## The shear modulus across crystals that contain strontium: finding a match to a target

Using MACE-MPA-0 in MACE, we calculate the shear modulus of 15 crystals that contain strontium one at a time until one comes to 74 GPa, within 3 GPa.

The formation energy of each candidate is known from earlier calculations and is listed below.

```
candidate               structure  formation energy (eV/atom)
SrCo2AsP                   P4/mmm                       -0.74
Sr4Pd8BiSbAs4P2              I4mm                       -0.74
SrZrNbPbO6                   P2/m                       -2.72
Sr3HfSn2O9                 P4/mmm                       -2.74
SrGeS3           cubic perovskite                       -0.77
Sr2TiRuO6                   Fm-3m                       -2.62
SrCa3Mg8                     P3m1                       -0.11
Ba4SrO5                      I4/m                       -2.63
Sr2Mg3As2O2                I4/mmm                       -1.73
SrSc2NbO6                  Pmc2_1                       -3.15
SrZrNi2Sb2                    R3m                       -0.68
SrSi2                    I4_1/amd                       -0.36
SrTi2PbO6                    Cmcm                       -2.87
Sr2ZrTaO6                  P4/mmm                       -3.17
SrPbO3                       Cmcm                       -1.87
```

In earlier results for crystals that contain strontium, candidates with a higher formation energy have mostly had a lower shear modulus, which points the search in a useful direction. We calculate SrGeS3 first and obtain 23 GPa. That is too low, so next we take a crystal with a lower formation energy: Sr2ZrTaO6, whose formation energy is -3.17 eV/atom. It gives 76 GPa. This result is within the tolerance of the target value, so the search stops, having needed two runs.